The question is which of 8 crystals of space group P2/m that contain oxygen reaches a band gap of 1.71 eV, within 0.09 eV. We answer it by calculating one candidate after the other with WC in FLEUR. Before these calculations, the structures were relaxed with a different method, r2SCAN. Each candidate's mean atomic mass is already available. The table below collects these values.

| candidate | mean atomic mass (u) |
|---|---|
| Cu2PdPtO4 | 61.57 |
| Hf3TiO8 | 59.28 |
| ZrTi3O8 | 30.23 |
| PtSnO4 | 62.96 |
| Nb2O5 | 37.97 |
| Ru3WO8 | 51.25 |
| Mg6ZnCdO8 | 28.23 |
| Ir3WO8 | 74.04 |

Among crystals of space group P2/m that contain oxygen, a higher mean atomic mass has mostly gone together with a smaller band gap in earlier results, and this guides our choice.

The search opens with Mg6ZnCdO8. Its band gap is 2.73 eV. This is too high, so we turn to a crystal with a higher mean atomic mass: Nb2O5, whose mean atomic mass is 37.97 u. It gives 1.66 eV. The search is finished, since this crystal comes close enough to 1.71 eV. It took two runs.